The task is to identify which of 16 crystals that contain sodium reaches a minimum direct gap of 5.107 eV within 0.200 eV. Calculations with HSE06@PBE in GPAW treat one candidate at a time. The structures were taken from an earlier relaxation with r2SCAN.

Each candidate's mean atomic mass is known in advance and appears in the following table.

```
candidate   structure  mean atomic mass (u)
NaCSN             R3m                 20.27
NaAgF2           P3m1                 42.21
NaBiF6          Fm-3m                 43.24
Cs3NaH4          Pmmm                 53.22
Na2PHO4          P2_1                 17.74
Na4ZnAsP          R3m                 37.61
NaLiY2Se4          Cm                 65.45
Na2PdC2         P-3m1                 35.28
Rb2NaAlF6       Fm-3m                 33.49
NaGeI3            R3m                 95.26
Na3SbSeS3         R3m                 45.74
NaSbO3           Cmcm                 38.55
BaNa2S2         P-3m1                 49.49
Na3NbO8         I-42m                 24.16
Na3LiZn2S4       Imm2                 33.49
Na2SeO4          Cmcm                 26.99
```

For crystals that contain sodium, earlier results indicate that the mean atomic mass and the minimum direct gap mostly move in opposite directions: a higher mean atomic mass tends to accompany a smaller value of minimum direct gap. The choice of candidates follows this.

For Na3SbSeS3, the first candidate, the calculation gives 2.826 eV. To raise the value, the next candidate is Na2SeO4, with a lower mean atomic mass of 26.99 u. Its result is 5.655 eV. The result lies above the target. The search therefore moves to Rb2NaAlF6, whose mean atomic mass is higher at 33.49 u, and obtains 9.489 eV. The result for Rb2NaAlF6 moved away from the target, against the rule of thumb, so the mean atomic mass does not account for everything. The search continues. Because the result is too high, NaBiF6 is calculated next. Its mean atomic mass of 43.24 u is higher, and it yields 5.236 eV. This crystal matches the target 5.107 eV, so the search stops here after four runs.